## Selection from crystals of space group Pm that contain phosphorus by shear modulus

Which of 13 crystals of space group Pm that contain phosphorus has a shear modulus of 33.93 GPa, within 0.70 GPa? We calculate the shear modulus one candidate at a time with PET-OMat-S+D3(BJ) in UPET.

The candidates and their formation energy, as obtained in earlier calculations, are:

| candidate | formation energy (eV/atom) |
|---|---|
| In8As5P3 | −0.17 |
| AlIn3SbAsP2 | −0.15 |
| Al4GaIn3As2P6 | −0.35 |
| In4SbAsP2 | −0.10 |
| Ga2In2Sb2AsP | −0.10 |
| Al4Ga3InAs2P6 | −0.42 |
| Al3Ga2InP6 | −0.45 |
| Al3InSbAsP2 | −0.28 |
| ScAl4Ga2InP8 | −0.50 |
| GaIn5P6 | −0.21 |
| Ga2B2Sb2AsP | 0.18 |
| Al2AsP | −0.49 |
| Al4SbAsP2 | −0.35 |

Among crystals of space group Pm that contain phosphorus, previous calculations indicate that those with a higher formation energy tend to have a lower shear modulus. The search uses this trend. Starting with Al4SbAsP2, we obtain a shear modulus of 35.54 GPa. Since the value lies above the target, we choose Al3InSbAsP2, a crystal with a higher formation energy (−0.28 eV/atom). It returns 34.27 GPa. No further candidates need to be examined, since this crystal meets the tolerance.